The Fermi velocity of Al (fcc) is to be brought to 14.969 ×10⁵ m/s (tolerance 0.020 ×10⁵ m/s) by varying the strain along [111] under uniaxial stress. Each run uses PBEsol in Elk. Settings that can be run are limited to -2, -1, 0, +1 and +2 %.

Run 1, at -1 %, gives 14.848 ×10⁵ m/s.

With the value too low and only one run so far, the next run is at 0 %. It gives 14.967 ×10⁵ m/s.

The target was 14.969 ×10⁵ m/s, and this result is within tolerance. Done.